Finding the pressure that gives Sr2ZrRuO6 (I4/m) the wanted lattice parameter c

For Sr2ZrRuO6 (I4/m), I'm looking for the pressure that gives a lattice parameter c of 8.089 Å ± 0.002 Å, using r2SCAN in VASP. The runs are limited to the following settings: 0, 1.5, 3 and 4.5 GPa.

Starting at 0 GPa gives 8.124 Å. The value so far is too high. Since pressure usually shortens the lattice parameters, the next run goes to 3 GPa, which gives 8.090 Å. That meets the target of 8.089 Å within the tolerance. The search is finished.